Using PBEsol in GPAW 26.7.0, runs at several settings of thickness of a film with (10-10) faces are made until the minimum direct gap of InP (wurtzite) lies within 0.04 eV of 1.77 eV. The setting must be one of 3.6, 7.2, 10.8 and 14.4 Å, as no other runs are possible.

A first calculation at 14.4 Å yields 0.93 eV. Result of the first run: too low, at an extreme setting. That leaves the settings on one side only. Next: 7.2 Å, which gives 1.18 eV. Since the last step helped but fell short, 3.6 Å comes next. It gives 1.75 eV. Since this lies within the tolerance of the target value, no further runs are needed.